## Biaxial strain in the (001) plane as a control on the volume per atom of Hf2Ni3Si4 (Cmce)

This section traces a search for the biaxial strain in the (001) plane at which the volume per atom of Hf2Ni3Si4 (Cmce) equals 14.17 Å³, within 0.03 Å³, based on optB88-vdW calculations performed in CP2K 2026.2. No settings other than 0, +1, +2 and +3 % were considered in the runs.

A first calculation at 0 % gives a value of 13.65 Å³.

The current value is too low, and the physics offers a clear guide here: stretching a crystal usually gives it more volume. Following this, the search turns to +1 %, where the value is 13.83 Å³.

A straight line through the last two runs reaches the target at about +2.9 %. The nearest available setting is +3 %, which gives 14.19 Å³.

That result is close enough to the target, so no further runs are needed. In total the search took three runs.